In this example we want to find the share of Si replaced by Sn at which the lattice parameter c of SiO2 (P6_3/mmc) comes to 9.2029 Å, within 0.0800 Å. We answer this with calculations using PBEsol in VASP. Only 0, 25, 50, 75 and 100 % are available as settings for the runs, and any answer must be chosen from among them.

Our first calculation, at 100 %, yields 10.2117 Å.

Since the first run sat at the edge of the available settings and its value was too high, all remaining candidates lie on one side. Of these, 50 % comes next, and it gives 9.3792 Å.

Since the direction was right but the distance too small, the next run is at 25 %, which yields 9.1498 Å.

This is close enough to 9.2029 Å to count as a match, so no further runs are needed. In total we made three runs.

Interpolating between the calculated points, we estimate that the value would be exactly 9.2029 Å at roughly 30.8 %.